Among 14 silver-doped crystals, one with a change in volume per atom of −0.450 % is sought, within 0.100 %. The change in volume per atom comes from PBEsol runs in VASP 6.6.1, one candidate after the other.

Known values of the distance to the site's neighbours, from earlier calculations:

<table>
<tr><th>candidate</th><th>crystal structure</th><th>defect</th><th>mean distance to neighbours (Å)</th></tr>
<tr><td>Na2PdC2</td><td>P-3m1</td><td>Ag-doped, cell of 30 atoms</td><td>1.9969</td></tr>
<tr><td>Ba2LaTaCu2O8</td><td>P4/mmm</td><td>Ag-doped, cell of 28 atoms</td><td>2.1037</td></tr>
<tr><td>Zn2SeS</td><td>P-4m2</td><td>Ag-doped, cell of 32 atoms</td><td>2.4630</td></tr>
<tr><td>Al2CuSiN4</td><td>P-6m2</td><td>Ag-doped, cell of 32 atoms</td><td>2.0037</td></tr>
<tr><td>In7Pt3</td><td>Im-3m</td><td>Ag-doped, cell of 40 atoms</td><td>2.8307</td></tr>
<tr><td>Cd4Te3Se</td><td>R3m</td><td>Ag-doped, cell of 32 atoms</td><td>2.6765</td></tr>
<tr><td>Li2InNi</td><td>F-43m</td><td>Ag-doped, cell of 32 atoms</td><td>2.6530</td></tr>
<tr><td>SrPd2</td><td>cubic Laves</td><td>Ag-doped, cell of 24 atoms</td><td>2.7627</td></tr>
<tr><td>FeAl2O4</td><td>spinel</td><td>Ag-doped, cell of 28 atoms</td><td>2.1243</td></tr>
<tr><td>LiRh2As</td><td>Heusler</td><td>Ag-doped, cell of 32 atoms</td><td>2.5764</td></tr>
<tr><td>CaMgF4</td><td>P4/mmm</td><td>Ag-doped, cell of 24 atoms</td><td>2.3131</td></tr>
<tr><td>La3BePS4</td><td>P-43m</td><td>Ag-doped, cell of 36 atoms</td><td>2.3928</td></tr>
<tr><td>Na2LiAlH6</td><td>Fm-3m</td><td>Ag-doped, cell of 40 atoms</td><td>1.9285</td></tr>
<tr><td>Pd2Si</td><td>P-62m</td><td>Ag-doped, cell of 27 atoms</td><td>2.5261</td></tr>
</table>

Earlier results for silver-doped crystals suggest that a larger distance to the site's neighbours usually comes with a smaller change in volume per atom. The search uses this.

First: Ag-doped Zn2SeS. Result: 0.759 %. That is too high, so the next candidate has a larger distance to the site's neighbours: Ag-doped SrPd2, at 2.7627 Å. It gives 1.018 %. The result for Ag-doped SrPd2 moved away from the target, against the rule of thumb. So the distance to the site's neighbours is not all that counts. The search continues. Since the value is too high, Ag-doped In7Pt3 is tried next for its larger distance to the site's neighbours of 2.8307 Å. It gives −0.434 %. A match. Search finished after three runs.